For Pt2SnS6 (P-31m), the biaxial strain in the (0001) plane required to bring the band gap to 1.83 eV, within 0.03 eV, was established by a series of HSE06@PBE calculations with GPAW 26.7.0. The structures used here were obtained from a preceding relaxation with PBE+D3(BJ). Only the settings -2, -1, 0, +1 and +2 % could be sampled in the calculations.

A first run at 0 % gave 1.50 eV. A second run at +2 % was made to determine the direction, since the first value was too low. It yielded 1.14 eV. Linear estimation from the last two runs gives approximately -1.8 %. The calculation was therefore performed at -2 %, the nearest setting available, and gave 1.83 eV. This result agrees with the target within the tolerance, so that no further runs were required.